There are 8 crystals of space group P3m1 to choose from. We want one with a maximum zone-centre phonon frequency without LO shift of 280.6 cm⁻¹, give or take 10.0 cm⁻¹. Each candidate is calculated in turn with LDA in SIESTA 5.4.2.

For each candidate, the table shows its known mean atomic mass.

| candidate | mean atomic mass (u) |
|---|---|
| NaLi5Bi2 | 59.5 |
| MgGeN2 | 31.2 |
| HgPbS2 | 118.0 |
| CdAu3Sn | 164.4 |
| Ga3InSe4 | 80.0 |
| Cd4TeSe2S | 95.9 |
| Sn3TeSeS | 99.1 |
| MgZnO2 | 30.4 |

Earlier results give a useful hint, at least for crystals of space group P3m1. The mean atomic masses and maximum zone-centre phonon frequencies without LO shift mostly move in opposite directions. So a candidate with a higher mean atomic mass likely has a lower maximum zone-centre phonon frequency without LO shift.

For Sn3TeSeS, the first candidate, the maximum zone-centre phonon frequency without LO shift is 199.9 cm⁻¹.

Too low. Ga3InSe4 has a lower mean atomic mass, namely 80.0 u, so it comes next. It gives 311.3 cm⁻¹.

Fitting a straight line to the last two results gives a mean atomic mass of about 85.3 u. So Cd4TeSe2S is next, at 95.9 u. Its result is 286.8 cm⁻¹.

The result is within the tolerance of the target value. This crystal is the answer.